I looked for the biaxial strain in the (001) plane at which Ba2TiSnO6 (P4/mmm) has a band gap of 1.870 eV, allowing 0.007 eV either way, using PBE in VASP. The structures were not relaxed in these calculations but had been relaxed with PBEsol before. Only the settings -1.2, 0, +1.2 and +2.4 % can be run, and no values in between.

A first run at −1.2 % gave a value of 1.895 eV. With the extreme setting of the first run giving too high a result, every remaining candidate lay on a single side of it. Of these, 0 % was tried next, and the calculation returned 1.867 eV.

As this is within the tolerance, no further runs were needed. The search took two runs in total. Interpolating between the runs, exactly 1.870 eV would be reached at about −0.13 %.